Among 11 crystals of space group R3m, I searched for one with a minimum direct gap of 2.0 eV, within 0.1 eV. The calculations used rSCAN in VASP, one candidate per run. I took structures that had already been relaxed with PBE. For all candidates, the mean atomic mass is known beforehand:

```
candidate,mean atomic mass (u)
Cd7SeS6,75.6
AlBN2,16.5
MgSnSeS,63.5
Al2AsP,40.0
In2AsP,83.9
Zr3Hf2Pb5O15,76.3
ZnCdTeSe,96.1
Ga2AsP,61.3
InAlSb2,96.3
AlGaSbP,62.4
ScAlAs2,55.4
```

Earlier results for crystals of space group R3m show that those with a higher mean atomic mass mostly have a smaller minimum direct gap. I used that to choose among the candidates.

I started with AlBN2, which gives 4.6 eV. The value is too high. Next came AlGaSbP, with a higher mean atomic mass of 62.4 u. That gives 0.7 eV. A straight line through the last two points suggests a mean atomic mass of about 47.1 u. So I took Al2AsP, at 40.0 u, the closest remaining match. That gives 2.6 eV. A straight line through the last two results puts the target at a mean atomic mass of about 47.1 u. ScAlAs2 comes nearest among those left, at 55.4 u. It gives 2.0 eV. So this is the crystal that meets 2.0 eV.